This search looked for the share of Sb replaced by As that gave AlGaIn2Sb4 (Pmm2) a mean nearest-neighbour distance of 2.5626 Å, within 0.0070 Å. The mean nearest-neighbour distance was calculated with PBEsol, using VASP. We were able to run the calculations at 0, 25, 50, 75 and 100 % and at no other settings.

I started at 75 %, which gave 2.5426 Å. The value was below the target. Since one run could not show the direction, a second run was made at 100 %, which gave 2.5105 Å. The last two runs, joined by a straight line, pointed to about 59 %. Since the nearest available setting was 50 %, the run was made there. It gave 2.5800 Å. In the end no available setting worked. The target, 2.5626 Å, was between the values from 50 % and 75 %, and both missed the tolerance. The best of these was 50 % at 2.5800 Å. A linear fit between the two results suggested about 62 %.